Here the search runs over 11 crystals of space group P1 that contain chlorine. The aim is a lattice parameter a of 6.14 Å, within 0.03 Å, and each candidate is calculated separately with PBE+D3(BJ) in GPAW. For every candidate the mean atomic mass is already known, and the table below lists it.

```
candidate,mean atomic mass (u)
YTaBr3Cl5,68.68
HfTiBr5Cl3,73.22
YTaBr7Cl,86.46
TaNbBr5Cl3,77.97
SbI3Cl3F5,58.65
ZrHfBr3Cl5,68.67
ZrHfBr7Cl,86.45
SbI3Cl7F,64.13
Zr2Br3Cl5,59.94
HfTiBrCl7,55.44
ZrBr3Cl,73.28
```

The choice is guided by what earlier results show for crystals of space group P1 that contain chlorine: a higher mean atomic mass usually comes with a larger lattice parameter a.

For ZrHfBr7Cl, the first candidate, the calculation gives a lattice parameter a of 6.45 Å. Since the value is too high, the next candidate is HfTiBr5Cl3, with a lower mean atomic mass of 73.22 u. Its result is 6.21 Å. A straight line through the last two results puts the target at a mean atomic mass of about 69.36 u. Of the remaining candidates, YTaBr3Cl5 comes nearest, at 68.68 u, and it gives 6.31 Å. Against expectation, YTaBr3Cl5 ends up further from the target. The mean atomic mass is a guide, not a law, and the search continues. Since the value is too high, the next candidate is SbI3Cl7F, with a lower mean atomic mass of 64.13 u. Its result is 7.01 Å. With SbI3Cl7F the value moved the wrong way. The mean atomic mass guides the search, but it does not decide everything, and we carry on. To bring the value down, we move to a lower mean atomic mass and take HfTiBrCl7, at 55.44 u. The calculation gives 6.14 Å. With this, the crystal that matches the target of 6.14 Å has been found.